# The density of states near the Fermi level of films that contain zirconium and a search for a chosen value

This search asks which of 12 films that contain zirconium reaches a density of states near the Fermi level of 0.764 states/eV per atom, within 0.030 states/eV per atom. We use r2SCAN in the unnamed code and calculate one candidate at a time.

For each candidate, the mean nearest-neighbour distance is known from previous calculations. These values are collected here.

| candidate | crystal structure | film | mean nearest-neighbour distance (Å) |
|---|---|---|---|
| Zr3Hf(10-11) | – | 10 Å, Hf at the surface | 3.07 |
| ZrPtSi2(010) | Pmn2_1 | 11.5 Å | 2.50 |
| YZr3(10-11) | – | 10 Å, Y at the surface | 3.13 |
| Zr2Hf13Si10(101) | – | 8 Å, Zr at the surface | 2.60 |
| ZrTiSi3Ge(100) | C2 | 10.9 Å | 2.53 |
| ZrTiSi4(010) | Amm2 | 5.4 Å | 2.50 |
| ZrHfN2(010) | C2/m | 7.9 Å | 2.16 |
| Zr2S(11-20) | CdI2 type | 10.6 Å | 2.55 |
| ZrCoBC(100) | P4/nmm | 6.7 Å | 1.82 |
| ZrTiN2(110) | P4/mmm | 8.8 Å | 2.11 |
| Zr3O2(10-11) | R-3c | 9.2 Å | 2.19 |
| Zr6ZnSb2(10-10) | P-62m | 13.2 Å | 2.84 |

Earlier results for films that contain zirconium show that those with a larger mean nearest-neighbour distance mostly have a higher density of states near the Fermi level. We used this to guide our choice of candidates.

We begin the search with ZrTiN2(110) and obtain a density of states near the Fermi level of 0.422 states/eV per atom. We need to bring the value up, so the next crystal should have a larger mean nearest-neighbour distance. We pick Zr2S(11-20) (2.55 Å) and get 0.727 states/eV per atom. The last two results define a straight line, which meets the target at a mean nearest-neighbour distance of about 2.60 Å. Of the remaining candidates, Zr2Hf13Si10(101) with 2.60 Å is nearest to this, and it gives 0.749 states/eV per atom. That matches the target of 0.764 states/eV per atom, and so this crystal is the one sought. The search took three runs in total.